The mean nearest-neighbour distance of AlCu2Au (Heusler) depends on the pressure. The setting at which it reaches 2.5978 Å, within 0.0020 Å, is located here by calculations with PBE in SIESTA. The available settings are restricted to 0, 2.5, 5 and 7.5 GPa, and no intermediate values can be computed.

Starting at 0 GPa, one obtains 2.6412 Å. At this stage the result is too high. It is known that pressure usually brings the atoms closer together, and the search therefore moves to 2.5 GPa, where the value is 2.6214 Å. According to a straight line through the last two points, the target lies at about 5.5 GPa. Of the available settings, 5 GPa is nearest. It yields 2.6084 Å. A linear estimate from the last two results places the target near 7.0 GPa. The run is therefore made at 7.5 GPa, the closest setting available, and yields 2.5968 Å. The result is thus close enough to the target, and the search is complete after four runs.